Finding the share of In replaced by Al that sets the Debye temperature of ScIn3O6 (R3)

The task is to find the share of In replaced by Al at which ScIn3O6 (R3) has a Debye temperature of 439 K, within 20 K. Each trial is a SevenNet-l3i5 calculation in SevenNet. Only the settings 0, 33.3, 66.7 and 100 % can be computed. Intermediate values are not available.

We begin at 100 % and obtain 838 K. The opening run, at an extreme setting, gave too high a value. That leaves settings on a single side. Next is 66.7 %, with a result of 654 K. From a linear estimate, about 28 % should hit the target. The closest available setting is 33.3 %, and its result is 524 K. Drawing a straight line through the two most recent results, we expect the target near 11 %. We therefore run at 0 %, the closest setting to hand, and obtain 445 K. This lies within the tolerance, so we are finished after four runs.